**Which pressure gives MnFeNi3Pd3 (Pmmm) the wanted density**

At which pressure does the density of MnFeNi3Pd3 (Pmmm) come to 10.257 g/cm³, within 0.010 g/cm³? This was answered with PBEsol calculations in the unnamed plane-wave code. Runs were possible only at 0, 1.5, 3 and 4.5 GPa.

A first calculation at 0 GPa returned 10.039 g/cm³.

It is known that pressure raises the density. Because the current value was too low, 3 GPa was chosen next. It gave 10.186 g/cm³.

A straight line through the last two runs reached the target at about 4.4 GPa. The nearest available setting, 4.5 GPa, gave 10.257 g/cm³.

This was within the tolerance, and the search for 10.257 g/cm³ ended after three runs.

Below is the full sequence of runs, given in the order they were performed.

| pressure (GPa) | density (g/cm³) |
|---|---|
| 0 | 10.039 |
| 3 | 10.186 |
| 4.5 | 10.257 |